At which thickness of a film with (001) faces does the surface energy of Ga2O3 (C2/m) come to 1.343 J/m², within 0.001 J/m²? Calculations with r2SCAN in the unnamed code are used to answer this. Runs can be performed at 5.6, 11.3, 16.9 and 22.6 Å, and at no other setting.

Run 1 is made at 11.3 Å and gives 1.319 J/m².

The value is too low. One run does not indicate the direction, so a second run follows at 5.6 Å, giving 0.934 J/m².

The last step went in the wrong direction, so the next run is at 22.6 Å, on the other side. It gives 1.342 J/m².

This meets the target within the tolerance. In total, three runs were needed.